# Volume per atom of Ni2SiGe (P2_1) as a function of biaxial strain in the (001) plane

For Ni2SiGe (P2_1), we look for the biaxial strain in the (001) plane that brings the volume per atom to 11.991 Å³, to within 0.010 Å³, using PBEsol calculations in VASP. Runs can be done only at -2, -1, 0, +1 and +2 %, and at no other settings.

At -2 %, the first result is 11.843 Å³. The value so far is too low. Since stretching a crystal usually gives it more volume, the next run uses -1 %, which gives 11.876 Å³. A linear estimate from the last two runs points to about +2.5 %. The closest setting we can use is +2 %, and it gives 12.072 Å³. Using a straight line through the two latest runs, the estimate is about +0.8 %. The nearest setting available is +1 %. Result: 11.997 Å³. This result is within tolerance, and the search is done.